Which of the 10 crystals that contain boron has a mean nearest-neighbour distance of 1.881 Å, within 0.020 Å, is found by calculating candidates in turn with PBEsol+D3 in GPAW 26.7.0.

Known in advance for every candidate: the mean atomic mass.

| candidate | structure | mean atomic mass (u) |
|---|---|---|
| GaBP2 | R3m | 35.62 |
| AlB3Sb4 | Amm2 | 68.31 |
| BN | zinc blende | 12.41 |
| AlBAsN | P-6m2 | 31.68 |
| GaBP2 | P3m1 | 35.62 |
| GaBN2 | P-4m2 | 27.14 |
| AlBAsN | R3m | 31.68 |
| GaB2SbP2 | P3m1 | 45.84 |
| GaB2PN2 | I-4m2 | 25.06 |
| B2PN | P-4m2 | 16.65 |

For crystals that contain boron, earlier results indicate that the mean nearest-neighbour distance is mostly larger where the mean atomic mass is higher. The choice of candidates follows this trend.

First candidate: GaBP2 (R3m), with 2.068 Å. Too high, so a lower mean atomic mass is chosen: GaB2PN2, at 25.06 u. Result: 1.771 Å. From the last two results, a straight line places the target near a mean atomic mass of 28.97 u. Nearest among those left: GaBN2 (27.14 u). Result: 1.707 Å. Against expectation, GaBN2 moved the result away from the target. The mean atomic mass alone does not determine the outcome. The search goes on. Since the value is below the target, we move to a higher mean atomic mass and take AlBAsN (P-6m2), whose mean atomic mass is 31.68 u. The result is 1.876 Å. This is the crystal that was looked for. The search took four runs.